Search over biaxial strain in the (001) plane for a target Poisson's ratio in GeO2 (rutile)

For GeO2 (rutile), we vary the biaxial strain in the (001) plane until the Poisson's ratio matches 0.294 within 0.002. All runs use PBEsol in Quantum ESPRESSO 7.5. The available settings are limited to -3.6, -2.4, -1.2 and 0 %.

At 0 %, the first calculation yields 0.260. Because the first run already sits at the end of the available range and its result is too low, the search continues on the one remaining side with −2.4 %, which yields 0.284. The last two runs define a straight line that meets the target at about −3.4 %. We therefore calculate at −3.6 %, the nearest option, which gives 0.294. This lies within the tolerance of the target, and the search ends here.